The goal is to find, among 15 crystals of space group P3m1, a crystal whose minimum direct gap is 1.579 eV to within 0.090 eV. The minimum direct gap was computed with PW91 in PySCF, candidate by candidate. Before these calculations, the structures had been relaxed with PBEsol, which is another method.

Known mean atomic mass for all candidates:

| candidate | mean atomic mass (u) |
|---|---|
| Si3SnC4 | 31.38 |
| Al2SbAs | 62.66 |
| SiGe | 50.36 |
| Si3GeC4 | 25.62 |
| TiSi2C3 | 23.34 |
| ZnCdSe2 | 83.93 |
| Zn3CdS4 | 54.60 |
| Si3PbC4 | 42.44 |
| AlGa3As2P2 | 55.99 |
| Ga3AlN4 | 36.52 |
| AlGa3P4 | 45.01 |
| Al3SbAs2 | 58.76 |
| Si3Ge5 | 55.93 |
| GaAlP2 | 39.66 |
| Ga3AlAs4 | 66.98 |

Looking at earlier results for crystals of space group P3m1, those with a higher mean atomic mass tend to have a smaller minimum direct gap. I used that to pick candidates. I started with ZnCdSe2, which gives 0.731 eV. Since the result is below the target, I picked a crystal with a lower mean atomic mass, Ga3AlAs4 with 66.98 u, and got 0.647 eV. Ga3AlAs4 went in the opposite direction to what the mean atomic mass suggested, so the mean atomic mass is only a rough guide. Since the result is below the target, I picked a crystal with a lower mean atomic mass, SiGe with 50.36 u, and got 0.565 eV. SiGe went in the opposite direction to what the mean atomic mass suggested, so the mean atomic mass is only a rough guide. Since the result is below the target, I picked a crystal with a lower mean atomic mass, Si3SnC4 with 31.38 u, and got 2.617 eV. A straight-line fit to the last two points suggests a mean atomic mass of about 40.98 u. That makes GaAlP2 (39.66 u) the best remaining pick, and it comes out at 1.623 eV. This one meets the target of 1.579 eV, so the search ends here after five runs.